Goal: a pressure of 4.4 GPa (within 0.3 GPa) for Ta (bcc), to be reached by adjusting the uniaxial strain along z. All runs used r2SCAN in the unnamed plane-wave code. Runs were possible only at -3, -2.5, -2, -1.5, -1 and -0.5 %.

First run at -1.5 %: 3.2 GPa.

So far the result was too low. It is known that stretching a crystal lowers the pressure in it. On that basis -3 % was chosen next. It gave 6.6 GPa.

A linear estimate placed the target at about -2.03 %. The run was made at -2 % instead, as the nearest possible setting, and gave 4.3 GPa.

The result lay within the tolerance, so the search stopped there.